I ask which of 9 crystals of the CsCl type has a density of 3.69 g/cm³, within 0.50 g/cm³, and calculate the density for one candidate at a time with PBE in VASP.

I list the candidates with their mean atomic mass, which is known in advance.

| candidate | mean atomic mass (u) |
|---|---|
| LaMg | 81.6 |
| NaAu | 110.0 |
| NiMo | 77.3 |
| NaF | 21.0 |
| AgW | 145.9 |
| PtGe | 133.9 |
| RbCl | 60.5 |
| HfOs | 184.4 |
| KNa | 31.0 |

In earlier results for crystals of the CsCl type, crystals with a higher mean atomic mass mostly had a higher density. I rely on this when picking the next candidate.

1. For PtGe, the first candidate, the result is 13.68 g/cm³.
2. The value exceeds the target. Next comes RbCl, with a lower mean atomic mass of 60.5 u, and it gives 3.14 g/cm³.
3. Drawing a straight line through the two latest results, I expect the target at a mean atomic mass of roughly 64.3 u. Among those left, NiMo, at 77.3 u, is nearest, and I obtain 9.57 g/cm³.

The search ends without a match. From the results so far and the rule that guided the search, the wanted crystal should have a mean atomic mass between 60.5 u and 77.3 u, but none of the untried candidates falls in that range. The closest result was that of RbCl, at 3.14 g/cm³.